The question here is at which strain along [1-100] under uniaxial stress the transverse strain of Ga3InTe4 (P3m1) reaches 0.50 %, within 0.05 %. We answer it with PBE+D3(BJ) calculations in VASP. The settings we can run are -2, -1, +1 and +2 %, and those are the only ones available to us.

First we try +1 %. The result is -0.25 %. Here the physics tells us where to go: a crystal that is stretched in one direction usually shrinks across it. Our value is too low, so we step to -1 % and get 0.23 %. The linear estimate from the last two runs is about -2.1 %. We take -2 %, the nearest setting we have, which gives 0.51 %. That is within the tolerance, and the search stops after three runs.

Laid out in order, the runs look like this.

| strain (%) | transverse strain (%) |
|---|---|
| 1 | -0.25 |
| -1 | 0.23 |
| -2 | 0.51 |